Calculations with PBEsol, performed in VASP 6.6.1, are used to find the strain along [100] under uniaxial stress at which BaSrTi2O6 (Cm) has a transverse strain of 0.36 %, allowing a deviation of 0.03 %. Calculations are available only at the settings -1, -0.5, +0.5 and +1 %.

The initial run is made at -0.5 % and gives 0.16 %. At this stage the value was too low. It is known that a crystal that is stretched in one direction usually shrinks across it. The search therefore turned to -1 %, and the result was 0.35 %. Since this value is within the tolerance of the target value, no further runs are needed.